## Which of the crystals of space group I4/mmm has the wanted density

Which of 11 crystals of space group I4/mmm has a density of 19.5 g/cm³, within 0.4 g/cm³? The density is calculated for one candidate at a time, with PBE in the unnamed code. Known mean atomic mass of each candidate:

| candidate | mean atomic mass (u) |
|---|---|
| CaBe2 | 19.4 |
| AuRe2 | 189.8 |
| SiGe5 | 65.2 |
| GaIn2P3 | 65.4 |
| LuPd2O2 | 84.0 |
| Sc2Ta3O | 108.1 |
| ZnSi2Pb2 | 107.2 |
| Cs3Ge | 117.8 |
| Hf2N | 123.7 |
| Ge5S | 65.9 |
| Zn2Au | 109.2 |

For crystals of space group I4/mmm, earlier results link mean atomic mass and density. A higher mean atomic mass mostly means a higher density. The next candidate is chosen on that basis.

1. The first candidate is Cs3Ge. Its density comes out as 3.8 g/cm³.
2. The value is too low, so the search moves to a higher mean atomic mass. AuRe2 has 189.8 u, and its result is 19.7 g/cm³.

This crystal fits. The search is complete after two runs.